The question is which of 8 crystals that contain gallium has an effective hole mass of 0.385 mₑ, within 0.004 mₑ. It is answered by calculating the effective hole mass of the candidates one by one, with SCAN in GPAW. Before these calculations, the crystal structures had been relaxed with r2SCAN+D3(BJ).

For each candidate, the band gap has been calculated before. The values are as follows.

| candidate | structure | band gap (eV) |
|---|---|---|
| Ga4Se3S | Cm | 1.51 |
| Ga2TeS | R3m | 0.92 |
| Ga2TeSe | P6_3mc | 0.82 |
| GaIn3Te2S2 | P3m1 | 0.76 |
| GaIn3TeSeS2 | P3m1 | 0.89 |
| GaInS2 | R3m | 1.37 |
| GaTeCl | Pnnm | 2.49 |
| GaIn3Se2S2 | P3m1 | 1.02 |

For crystals that contain gallium, the band gap and the effective hole mass have mostly risen together in earlier results: a larger band gap went with a larger effective hole mass. The next candidate is chosen on this basis.

The calculation is first made for GaIn3Te2S2, giving 0.343 mₑ. A larger band gap should bring the value up, so GaInS2 is chosen, with 1.37 eV. Its result is 0.382 mₑ. The crystal that was sought has thus been found.